The question is at which biaxial strain in the (10-10) plane the density of La2Al3Ga3Pd4 (P6/mmm) reaches 7.50 g/cm³, within 0.01 g/cm³. This is answered by calculations with PBEsol in GPAW 26.7.0. Calculations can be carried out at -1, 0, +1 and +2 % only.

At 0 %, a value of 7.58 g/cm³ is obtained. The value so far is too high. Since stretching a crystal usually lowers its density, the next run uses +1 %, which gives 7.50 g/cm³. This falls within the tolerance, so the search is complete after two runs.